Screening of crystals of space group I-42d that contain tellurium by lattice parameter a

The search covers 9 crystals of space group I-42d that contain tellurium and seeks a lattice parameter a of 6.01 Å, within 0.02 Å. The lattice parameter a of each candidate is calculated separately with r2SCAN+D3(BJ) in the unnamed code. The mean atomic mass of each candidate is already known and is listed below.

\begin{tabular}{lr}
\hline
candidate & mean atomic mass (u) \\
\hline
GaCuTe2 & 97.12 \\
In2GeTe & 107.47 \\
Lu2GeTe & 137.54 \\
MgHgTe2 & 120.02 \\
AlCuTe2 & 86.43 \\
AgInTe2 & 119.47 \\
Tl2GeTe & 152.25 \\
AlAgTe2 & 97.51 \\
Sc2GeTe & 72.54 \\
\hline
\end{tabular}

Among crystals of space group I-42d that contain tellurium, a higher mean atomic mass mostly goes with a larger lattice parameter a, according to earlier results. The search makes use of this. The first candidate is Tl2GeTe, with a lattice parameter a of 6.49 Å. To bring the value down, the next candidate is GaCuTe2, with a lower mean atomic mass of 97.12 u. Its result is 5.99 Å. With this result the search for a crystal matching 6.01 Å is complete.